The question considered here is which share of Te replaced by Se brings the density of SnPbTe2 (P4/mmm) to 7.324 g/cm³, to within 0.003 g/cm³. It is answered by calculations in VASP with PBEsol. Runs were possible at 0, 25, 50, 75 and 100 % only, and the discussion below is confined to these settings.

At 0 %, the initial calculation yields a value of 7.461 g/cm³. With the initial run placed at the end of the range and its result lying above the target, every remaining candidate setting lies on a single side. Of these, 50 % is taken next, and it gives 7.338 g/cm³.

Although the change went the right way, it fell short of the target, so the setting is advanced to 75 %. The result there is 7.323 g/cm³. This is sufficiently close to the target value of 7.324 g/cm³, and the search ends here. By interpolation between the results, the setting for exactly 7.324 g/cm³ is estimated at about 73.3 %.